## Search among crystals that contain barium for a chosen elastic constant C44

Among 11 crystals that contain barium, one is sought whose elastic constant C44 lies within 1.0 GPa of 19.3 GPa. Candidates are calculated one after the other, using PET-OMAD-S in UPET 0.3.1.

Below is the mean nearest-neighbour distance for every candidate. These values were calculated earlier.

```
candidate   structure  mean nearest-neighbour distance (Å)
BaTiO3            R3m                                2.052
BaMgAgGe2       I-4m2                                2.795
BaSrHgP2         P3m1                                2.881
BaPb2As2        P-3m1                                2.950
BaInAs       P6_3/mmc                                3.035
Ba2WMoO8          I-4                                1.941
Ba2NbAlO6       Fm-3m                                2.139
BaSrPI            R3m                                3.166
BaAgTeF        P4/nmm                                2.756
BaTiAg2Sb4       P4mm                                2.933
BaCu2Se2       I4/mmm                                2.647
```

Among crystals that contain barium, those with a larger mean nearest-neighbour distance mostly have a lower elastic constant C44. The search uses this as a guide.

1. The first candidate is Ba2WMoO8. Its elastic constant C44 comes out at 26.6 GPa.
2. Too high. BaTiO3 is chosen next for its larger mean nearest-neighbour distance of 2.052 Å. The result is 40.2 GPa.
3. The run for BaTiO3 went the wrong way. The mean nearest-neighbour distance evidently does not settle the outcome by itself. Since the value is too high, the next candidate should have a larger mean nearest-neighbour distance. We take Ba2NbAlO6 (2.139 Å) and find 119.4 GPa.
4. Ba2NbAlO6 did not behave as the rule of thumb expects. Its result went further from the target. So the mean nearest-neighbour distance alone does not decide. Being above the target, this result points to a larger mean nearest-neighbour distance. BaSrPI, with 3.166 Å, was therefore calculated next and gives 16.6 GPa.
5. A linear estimate from the last two results gives a mean nearest-neighbour distance of about 3.139 Å. The closest remaining candidate is BaInAs, at 3.035 Å. The result is 19.1 GPa.

The search ends with this crystal, after five runs. Its result is within the tolerance.